The target is a band gap of 4.08 eV ± 0.02 eV for BeGa2O4 (P2_1/m). The required biaxial strain in the (001) plane is found from HSE06@PBE runs in GPAW 26.7.0. All crystal structures had been relaxed with PBE prior to these calculations. The accessible settings are restricted to 0, +1.2, +2.4 and +3.6 %.

We begin at +2.4 % and obtain 4.19 eV. Since the result is too high and a single run fixes no direction, 0 % is tried next and gives 4.38 eV. The linear estimate is about +3.8 %. Its nearest available setting, +3.6 %, returns 4.07 eV. This meets the target of 4.08 eV within tolerance, ending the search after three runs.